Here the search is over 15 crystals that contain barium for a formation energy of -3.30 eV/atom, allowing 0.10 eV/atom. The calculations are done one at a time with LDA in Quantum ESPRESSO 7.5. Earlier calculations give the mean nearest-neighbour distance for every candidate, listed below.

| candidate | structure | mean nearest-neighbour distance (Å) |
|---|---|---|
| Ba2Mg4SbAs3 | Cm | 2.8052 |
| Ba3NaBiO6 | R-3c | 2.2768 |
| BaSrNb2O6 | P4/mmm | 2.1651 |
| Ba2ZrHfO6 | Fm-3m | 2.2374 |
| BaSi2 | CdI2 type | 2.6766 |
| BaNaZrNbO6 | F-43m | 2.1619 |
| BaSrZrPbO6 | Pmmm | 2.2325 |
| BaAl2AuGe | I4mm | 2.7099 |
| BaO | P6_3/mmc | 2.5839 |
| BaSeS | Cc | 2.5640 |
| BaCd3F8 | Pm-3m | 2.3550 |
| Ba2Cl3F | Pn-3m | 3.0117 |
| BaZrSeO2 | P4/mmm | 2.3950 |
| Ba3CdO4 | Pm-3m | 2.6522 |
| BaZrGe2 | Pmn2_1 | 2.7567 |

Earlier results show that, for crystals that contain barium, those with a larger mean nearest-neighbour distance mostly have a higher formation energy. The choice of candidates follows this.

1. I started with Ba3NaBiO6, whose formation energy comes out as -2.37 eV/atom.
2. The value is above the target. A crystal with a smaller mean nearest-neighbour distance is needed, so I took BaNaZrNbO6 (mean nearest-neighbour distance of 2.1619 Å), and it gives -3.24 eV/atom.

This crystal matches the target within tolerance, which ends the search.